## Locating the biaxial strain in the (001) plane that yields the required strain normal to the plane in Ta3Al5 (Pmmm)

At which biaxial strain in the (001) plane does the strain normal to the plane of Ta3Al5 (Pmmm) come to -0.8 %, within 0.2 %? Calculations with PBE, run in CP2K 2026.2, are used to find out. Runs can be carried out at -2, -1, +1 and +2 %, and nowhere in between.

A first run at -2 % yields 1.7 %. At this stage the result is too high. It is known that a crystal that is stretched in a plane usually gets thinner across it, so the search moved to -1 %, which gave 0.9 %. A linear estimate from the last two runs puts the target at roughly +1.1 %. The closest setting available is +1 %, and it gives -0.9 %. The result is within the tolerance, and no further runs are needed.